**Matching a prescribed electron affinity within a set of films that contain titanium**

Using CP2K with PBE, electron affinity is calculated candidate by candidate to find which of 10 films that contain titanium reaches 4.51 eV within 0.10 eV. Geometry relaxation had been carried out with PBEsol before these calculations.

As a starting point, the table below gives the band gap of each candidate from earlier calculations.

```
candidate         crystal structure    film  band gap (eV)
KLaTi2O6(100)                 I-42m  10.9 Å           2.41
HfTiO4(010)                P2_12_12  10.1 Å           2.89
Ti2GeSnO8(001)                 Immm   9.8 Å           1.26
TiSnO4(100)                   I-4m2   5.8 Å           2.06
Ti2N2O(110)                  Cmc2_1  15.4 Å           2.06
Cs2TiBr2Cl4(110)               Imm2  12.0 Å           1.79
TiSiO4(100)                  Pmn2_1   4.2 Å           0.45
TiSiC2(10-10)                P6_3mc   5.6 Å           1.01
CsRbTiF6(11-20)                P3m1   6.0 Å           5.02
TiNiO3(0001)                    R-3   9.0 Å           0.82
```

Within films that contain titanium, previous results link a larger band gap mostly to a smaller electron affinity. The next candidate is chosen with this in mind. The calculation for TiSiO4(100) comes first and returns 6.15 eV. Next is Ti2N2O(110), whose band gap of 2.06 eV is larger. Its result is 2.56 eV. Linear estimation from the latest pair suggests a band gap near 1.19 eV, so Ti2GeSnO8(001) (1.26 eV) is next, yielding 5.85 eV. The linear estimate for band gap is about 1.59 eV. Of the remaining candidates, Cs2TiBr2Cl4(110) (1.79 eV) is nearest and returns 4.39 eV. The search concluded without a match. Based on the results obtained and the rule guiding the selection, the desired crystal should have a band gap between 1.26 eV and 1.79 eV, yet none of the remaining untried candidates falls within this range. The closest computed value, 4.39 eV, was found for Cs2TiBr2Cl4(110).